## Among crystals of space group Amm2, a crystal with the wanted maximum zone-centre phonon frequency without LO shift

The maximum zone-centre phonon frequency without LO shift of 12 crystals of space group Amm2 is calculated one by one with PBEsol in the unnamed plane-wave code until one comes within 20 cm⁻¹ of 755 cm⁻¹. Earlier calculations provide the mean nearest-neighbour distance for every candidate, as listed in the table.

| candidate | mean nearest-neighbour distance (Å) |
|---|---|
| Si5Sn3 | 2.466 |
| In4SbAs3 | 2.658 |
| TiAl4Mo | 2.660 |
| Ag5PS4Cl2 | 2.321 |
| MoSiO5 | 1.803 |
| ScVPb2O6 | 1.949 |
| TiNbSi4 | 2.502 |
| Al3InAs4 | 2.474 |
| V3CN2 | 1.924 |
| ScTaPb2O6 | 2.040 |
| SrTiO3 | 2.064 |
| ScNbPb2O6 | 2.030 |

Since earlier results for crystals of space group Amm2 show that those with a larger mean nearest-neighbour distance mostly have a lower maximum zone-centre phonon frequency without LO shift, the mean nearest-neighbour distance of each candidate offered a guide to where its maximum zone-centre phonon frequency without LO shift would lie. The search starts with TiNbSi4, which gives a maximum zone-centre phonon frequency without LO shift of 455 cm⁻¹. With the value too low, a candidate with a smaller mean nearest-neighbour distance follows. SrTiO3, whose mean nearest-neighbour distance is 2.064 Å, gives 546 cm⁻¹. This is below the target, and MoSiO5 is chosen next for its smaller mean nearest-neighbour distance of 1.803 Å. It yields 897 cm⁻¹. According to a straight line through the last two results, a mean nearest-neighbour distance of about 1.909 Å should meet the target. The closest of the remaining crystals is V3CN2, with 1.924 Å, which gives 744 cm⁻¹. With this, the search has found the crystal it was looking for after four runs.